At what biaxial strain in the (001) plane does the density of Fe2NiPt (Pmmm) reach 11.862 g/cm³, within 0.030 g/cm³? Calculations with PBEsol in GPAW answer this. The available settings are 0, +1, +2 and +3 %. No others can be computed.

The first run, at +2 %, gives 12.030 g/cm³. So far the result is too high. We know that stretching a crystal usually lowers its density. That points to +3 %, which gives 11.856 g/cm³.

Close enough to the target of 11.862 g/cm³. The search ends after two runs. The exact value 11.862 g/cm³ would fall at roughly +2.97 %, by interpolation between runs.